The question is which of 9 crystals that contain molybdenum comes within 0.20 eV of a c-axis Drude plasma energy of 2.70 eV. Calculations with PBEsol in the unnamed code check one candidate at a time.

Earlier calculations supply the volumes per atom listed here for all candidates.

```
candidate          volume per atom (Å³)
Ta2NbMo3 (P4/mmm)                16.300
Pt4Mo (I4/m)                     14.943
AlRhRuMo (P4mm)                  13.742
Ru2Mo (I4/mmm)                   14.051
TaW2Mo3 (P4/mmm)                 15.769
Cu2RuMo (P4/mmm)                 12.919
Ru5Mo (P-6m2)                    13.651
AlRu2Mo3 (P4/mmm)                14.521
TaWMo (P3m1)                     16.105
```

For crystals that contain molybdenum, earlier results link a larger volume per atom to a higher c-axis Drude plasma energy in most cases. The search uses this to pick candidates.

We start with TaW2Mo3. Its c-axis Drude plasma energy comes out as 7.12 eV. The value is too high. Next comes Cu2RuMo, with a smaller volume per atom of 12.919 Å³, and it gives 2.57 eV. That is within the tolerance, so this crystal is the one sought. The search stops here.